A band gap of 3.494 eV, within 0.200 eV, is sought among 11 crystals that contain zirconium. The band gap of each candidate is obtained separately from an r2SCAN calculation in VASP 6.6.1.

Earlier calculations have already provided the formation energy of every candidate, summarised in the table that follows.

```
candidate  structure  formation energy (eV/atom)
CsRbZrCl6      F-43m                     −2.2925
ZrTiSi           R3m                     −0.2859
ZrHf2GeO8         P2                     −3.2882
Zr2SiGeO8        I-4                     −3.1134
ZrHfTiN3        P2/m                     −1.9560
ZrTi2WSi4       Pmmm                     −0.3238
Zr5MoN6        P-6m2                     −1.6159
Sr2ZrSnO6     P4/mmm                     −3.0475
BaCaZr2O6      I-42m                     −3.5988
Zr3Ge3N8        R-3m                     −0.7788
ZrAl2PbO6     P4/mmm                     −2.8175
```

For crystals that contain zirconium, earlier calculations indicate that where the formation energy is higher, the band gap is mostly smaller. This trend steers the search.

The calculation for Zr3Ge3N8, the first candidate, yields a band gap of 0.000 eV. Since the result lies below the target, the next candidate should have a lower formation energy. The crystal ZrAl2PbO6, with −2.8175 eV/atom, gives 2.119 eV. To bring the result up, a crystal with a lower formation energy is needed, and BaCaZr2O6, with a formation energy of −3.5988 eV/atom, gives 4.239 eV. Following a straight line through the last two results, the target should lie at a formation energy of about −3.3242 eV/atom. The nearest candidate still available is ZrHf2GeO8, with −3.2882 eV/atom, and it gives 4.414 eV. The rule of thumb fails for ZrHf2GeO8, whose result lies further from the target than before. Evidently the formation energy is not the only factor, and the search proceeds. As the result is too high, the search moves to a higher formation energy and takes Sr2ZrSnO6 (−3.0475 eV/atom), which comes out at 3.379 eV. The result lies within the allowed deviation from the target, and this crystal ends the search.